**Ga3AsP2 (Cc): adjusting share of Ga replaced by In to reach a required lattice parameter b**

At which share of Ga replaced by In does the lattice parameter b of Ga3AsP2 (Cc) reach 12.5224 Å, within 0.0500 Å? This is answered by calculations with r2SCAN in VASP. The admissible settings are 0, 33.3, 66.7, 83.3 and 100 %, and no values between them are computed.

We begin at 100 %, which yields 12.6691 Å. An extreme setting was used first, and the value it produced is above the target. Because no setting lies further out, the search proceeds inward to 66.7 %, which gives 12.3544 Å. A linear estimate gives about 84 %. The next run uses the nearest available setting, 83.3 %, and yields 12.5064 Å. This is within the tolerance, so the search ends.